Which of 9 crystals of four elements has a volume per atom of 14.24 Å³, within a tolerance of 0.50 Å³? To answer this, the volume per atom is computed for each candidate in turn with LDA in VASP. The mean atomic mass of each candidate is already known and is listed in the following table.

```
candidate   structure  mean atomic mass (u)
Be2SiSnN4        Ama2                 27.61
RbSrLi2Se4       I4mm                 62.86
BaSrZr2O6        Amm2                 50.34
La2AlFeO6       Fm-3m                 45.66
Nb3VCN3          P3m1                 47.96
YScB2O6           R-3                 25.15
HfW2MoN2         P4mm                111.69
Hf2TiNbO8        Pmmm                 52.15
In6SbAs3N2       P3m1                 88.62
```

Prior results for crystals of four elements suggest that the volume per atom is mostly larger where the mean atomic mass is higher, and the search makes use of this relation.

The first calculation concerns La2AlFeO6 and yields a volume per atom of 10.46 Å³. This result is too low, so a crystal with a higher mean atomic mass is taken next: RbSrLi2Se4, whose mean atomic mass is 62.86 u. It gives 22.89 Å³. According to a straight line through the two most recent results, the target corresponds to a mean atomic mass of about 50.89 u. The candidate closest to this value is BaSrZr2O6, with 50.34 u, and it produces 14.12 Å³. This crystal is therefore the one sought, and the search concludes.